## Maximum zone-centre phonon frequency without LO shift across crystals that contain chromium: locating a wanted value

This search goes through 13 crystals that contain chromium to find one whose maximum zone-centre phonon frequency without LO shift is 623 cm⁻¹, within 10 cm⁻¹. Candidates are run one at a time with MACE-MPA-0 in MACE.

The table below lists the mean nearest-neighbour distance of every candidate, as known from earlier calculations.

| candidate | structure | mean nearest-neighbour distance (Å) |
|---|---|---|
| HfCrCN | P4/mmm | 2.166 |
| ZrTiCrN3 | P3m1 | 2.119 |
| ThCr2Ge2 | I4/mmm | 2.623 |
| TaCrC2 | P4/mmm | 2.154 |
| CrAuS2 | P-3m1 | 2.520 |
| Hf3Cr2N5 | R-3m | 2.154 |
| CrFeNiCu | P4mm | 2.470 |
| Nb2CrN3 | I4/mmm | 2.110 |
| TaNb2CrN4 | R-3m | 2.149 |
| TaCrWP3 | P3m1 | 2.384 |
| HfTiCrN3 | I4mm | 2.050 |
| MnCrTe2 | Imm2 | 2.833 |
| Cr3Fe3Ni2N2 | P-4m2 | 2.024 |

To choose the next candidate, the workflow relies on earlier results for crystals that contain chromium: in these, a larger mean nearest-neighbour distance mostly comes with a lower maximum zone-centre phonon frequency without LO shift.

First up is MnCrTe2, with a result of 179 cm⁻¹. The target lies above this result, so the search continues with HfTiCrN3, which has a smaller mean nearest-neighbour distance of 2.050 Å. It yields 523 cm⁻¹. Too low, so we choose a smaller mean nearest-neighbour distance. The next candidate is Cr3Fe3Ni2N2 (2.024 Å), which gives 622 cm⁻¹. Since this matches 623 cm⁻¹ within the tolerance, the search ends with this crystal.